Target: an effective electron mass of 0.654 mₑ ± 0.020 mₑ. Candidates: 9 crystals of space group C2. Method: PBE, VASP 6.6.1, one candidate per run. The band gap of each candidate is known from earlier calculations and is listed below.

```
candidate	band gap (eV)
LuScGe2O7	3.979
Mg2SiSnP4	1.624
Mg2SiSnAs4	0.829
Mg2SiSnN4	2.082
Al3GaIn2Sb6	0.319
YInGe2O7	2.743
Al3As2PO12	4.074
BaSrAg4O4	1.583
Al2Cu2Se3S	1.029
```

Earlier work on crystals of space group C2 shows that a larger band gap is mostly found together with a larger effective electron mass, and this is used to direct the search.

The calculation of Mg2SiSnP4, as first candidate, yields 0.369 mₑ.

Below target. Next: YInGe2O7, larger band gap (2.743 eV). Result: 0.342 mₑ.

For YInGe2O7 the value moved in the wrong direction. The band gap is thus not the only factor, and further candidates are calculated. Since the value lies below the target, Al3As2PO12 is chosen for its larger band gap of 4.074 eV. Its result is 0.648 mₑ.

This crystal meets the target of 0.654 mₑ, which concludes the search after three runs.